The aim here is to find the pressure that gives CuSbTe2 (R3m) a Fermi velocity of 6.90 ×10⁵ m/s, within 0.04 ×10⁵ m/s. I ran the calculations with PBE in VASP 6.6.1. The settings are limited to 0, 2, 4 and 6 GPa, so any run has to use one of them.

My first run was at 0 GPa. It gave 3.62 ×10⁵ m/s. Starting from the extreme setting gave a result below the target, so there was only one direction left to go. I moved to 2 GPa, and the result was 4.13 ×10⁵ m/s.

Closer, but not yet there. Going further, to 4 GPa, gave 6.79 ×10⁵ m/s. The last step went the right way but not far enough, so I went on to 6 GPa. It gave 6.90 ×10⁵ m/s. Since this lies within the tolerance, no further runs were needed. The search took four runs in total.

Here is the complete list of runs, in the sequence in which I made them:

```
pressure (GPa)  mean Fermi velocity (×10⁵ m/s)
0                                         3.62
2                                         4.13
4                                         6.79
6                                         6.90
```